Finding the strain along [001] under uniaxial stress that gives BP (zinc blende) a chosen maximum zone-centre phonon frequency without LO shift

This search uses GFN1-xTB in tblite 0.8.0 to find the strain along [001] under uniaxial stress at which BP (zinc blende) reaches a maximum zone-centre phonon frequency without LO shift of 783 cm⁻¹ within 1 cm⁻¹. Only a fixed set of settings is available for the runs, namely -2.4, -1.6, -0.8 and 0 %.

At -1.6 %, the starting point, the calculation yields 791 cm⁻¹. The result lies above the target, but from a single run the right direction is unknown. A run at -2.4 % gives 794 cm⁻¹. From a linear estimate based on the last two runs, about +0.53 % should reach the target. The closest setting available is 0 %, giving 783 cm⁻¹. This result meets the target within the tolerance, so we stopped the search at this point.